This search aims to find which of 8 crystals of the CsCl type reaches a transverse speed of sound of 2.764 km/s, to within 0.050 km/s. The calculations use PBE in CP2K 2026.2, one crystal after another. The table below lists the mean atomic mass of each candidate, which is already known.

| candidate | mean atomic mass (u) |
|---|---|
| TiFe | 51.86 |
| RbI | 106.18 |
| AlRh | 64.95 |
| AlCo | 42.96 |
| ScRu | 73.01 |
| WMo | 139.90 |
| AlIr | 109.60 |
| ScCu | 54.25 |

Among crystals of the CsCl type, the mean atomic mass and the transverse speed of sound tend to move in opposite directions in earlier results, so a higher mean atomic mass points to a lower transverse speed of sound. This helps decide where to look.

The search starts with AlRh, which gives 3.415 km/s. Being too high, the result points towards a higher mean atomic mass, so ScRu is tried next. Its mean atomic mass is 73.01 u, and it yields 2.717 km/s. The result sits close enough to the target to settle the matter, and the search ends with this crystal after two runs.